This section follows a search through 10 crystals of space group Pm-3m for a bulk modulus of 52 GPa, with a tolerance of 9 GPa, where each candidate was calculated in turn with r2SCAN in the unnamed plane-wave code. The following table gathers the volume per atom of the candidates, taken from earlier calculations.

```
candidate,volume per atom (Å³)
SnPb3S4,26.2
Hf3NbC4,12.1
GaAl3As4,18.4
GdB6,9.8
ZrIn3N4,12.8
K4I3Cl,41.8
Ca3GeP,30.9
Si4GeSn3,21.1
Zr3TaC4,12.5
TaNb3C4,11.2
```

Earlier results for crystals of space group Pm-3m show that those with a larger volume per atom mostly have a lower bulk modulus, and this guided the choice of candidates. The first calculation, for TaNb3C4, gives a bulk modulus of 319 GPa. Being too high, the result leads to K4I3Cl, a candidate with a larger volume per atom of 41.8 Å³. Its calculation gives 13 GPa. As the result falls short of the target, Ca3GeP, with a smaller volume per atom of 30.9 Å³, is calculated next and gives 38 GPa. Drawing a straight line through the last two points gives a volume per atom of roughly 24.8 Å³ for the target, and the nearest remaining candidate, SnPb3S4 (26.2 Å³), yields 58 GPa. This is the crystal that was sought, and the search ends here.